# Choice of pressure for a target density of NbPtS4 (C2/m)

Target: a density of 6.545 g/cm³ for NbPtS4 (C2/m), within 0.008 g/cm³. The pressure is varied, and each run is calculated with LDA in SIESTA. The available settings are limited to 0, 0.5, 1 and 1.5 GPa.

The first run, at 0 GPa, gives 6.371 g/cm³. The result so far is too low. The search continues on the side indicated by the fact that pressure raises the density, with 1 GPa giving 6.489 g/cm³. A straight line through the last two runs reaches the target at about 1.47 GPa. The nearest available setting, 1.5 GPa, gives 6.540 g/cm³. With the target of 6.545 g/cm³ met within tolerance, no further run is needed. The search took three runs.

All runs so far, in chronological order:

```
pressure (GPa)  density (g/cm³)
0                         6.371
1                         6.489
1.5                       6.540
```